**The bulk modulus of crystals of space group C2/m that contain tungsten and a search for a set value**

Among 11 crystals of space group C2/m that contain tungsten, we search for a bulk modulus of 303.22 GPa, with a tolerance of 10.00 GPa. The bulk modulus is calculated for one candidate after another, with PBEsol in the unnamed plane-wave code.

The following table gives the volume per atom of every candidate, taken from earlier calculations.

| candidate | volume per atom (Å³) |
|---|---|
| Zr2V2ReW | 16.78 |
| W6Mo | 15.64 |
| BaW2O6 | 14.91 |
| W3Mo5N8 | 9.84 |
| VW2Si6 | 13.09 |
| Zr2Ta2ReW | 18.63 |
| Zr2Nb2ReW | 18.57 |
| TaW6 | 15.91 |
| WMo5N6 | 9.81 |
| W2S3O3 | 20.54 |
| WMo2N3 | 9.83 |

Among crystals of space group C2/m that contain tungsten, a larger volume per atom mostly goes with a lower bulk modulus. This is known from earlier results. It guided my choice.

The search begins with Zr2Nb2ReW. Its bulk modulus is 195.19 GPa.

That value is too low. We move to a smaller volume per atom and take W6Mo, whose volume per atom is 15.64 Å³. The result is 317.23 GPa.

From the last two results, a straight line suggests a volume per atom near 15.98 Å³. We take TaW6, whose volume per atom is 15.91 Å³. The result is 307.16 GPa.

The value is close enough to 303.22 GPa. This crystal is the answer.